## Adjusting the biaxial strain in the (001) plane to bring CaBAs (C2/m) to a target density

Aim: find the biaxial strain in the (001) plane at which CaBAs (C2/m) has a density of 3.50 g/cm³ (tolerance 0.01 g/cm³). Method: PBEsol, run in GPAW. Only -3.6, -2.4, -1.2 and 0 % can be run, and nothing else is available.

At 0 % the result is 3.39 g/cm³.

The result is too low, and stretching a crystal usually lowers its density. Moved to -1.2 % accordingly, which gives 3.43 g/cm³.

The last two runs, joined by a straight line, meet the target at roughly -3.3 %. Using -3.6 %, the nearest available, gives 3.50 g/cm³.

That meets the target of 3.50 g/cm³ within tolerance. No further runs needed.